Worked exercise: using PBE in Quantum ESPRESSO, determine the biaxial strain in the (100) plane for which the in-plane stress of BaCoSO (Cmcm) equals -1.3 GPa to within 0.3 GPa. The settings at which a run can be made are -2, -1, +1 and +2 %, and none besides.

At -2 % the calculation gives -2.7 GPa. It is known that more stretching needs more tensile stress. With the present result too low, that points us towards -1 %, and the calculation there gives -1.3 GPa. This lies within the tolerance, so we are finished after two runs.